We want to know at what thickness of a film with (111) faces the density of states near the Fermi level of W (bcc) comes to 0.44 states/eV per atom, give or take 0.02 states/eV per atom. To find out, we run PBEsol in the unnamed plane-wave code. The settings we are able to run are 3.6, 10, 16.4 and 22.8 Å, and no others.

Starting at 16.4 Å, we obtain 0.49 states/eV per atom. That is too high. One run does not tell us which way to go, so we make a second run at 22.8 Å, which gives 0.44 states/eV per atom. The result lies within the tolerance, which completes the search.